Calculations with PBE in FLEUR are used to find the pressure that gives AlGa2P3 (I-4m2) a band gap of 1.50 eV, with a tolerance of 0.01 eV. Runs are available at 0, 2, 4 and 8 GPa and at no intermediate or further settings.

The first calculation is done at 0 GPa and gives 1.68 eV. With the first run at the edge of the range giving too high a value, the search could only move in one direction. 4 GPa was therefore used next and gave 1.58 eV. A straight line through the last two runs reaches the target at about 7.2 GPa. The nearest available setting is 8 GPa, which gives 1.50 eV. This meets the target within the tolerance. The search stops here, with three runs made in total.